At what strain along [0001] under uniaxial stress does the volume per atom of Pt2SnTe6 (P-3m1) come to 25.81 Å³, within 0.01 Å³? Calculations with PBE+D3(BJ) in VASP will settle this. We should keep in mind that runs can only be made at the following settings: -2.4, -1.6, -0.8 and 0 %.

The first run, at 0 %, gives 26.00 Å³.

The value so far is too high. Since stretching a crystal usually gives it more volume, the next setting should lie on the side this indicates, and so we take -1.6 %, which gives 25.81 Å³.

That meets the tolerance, and we can stop after two runs.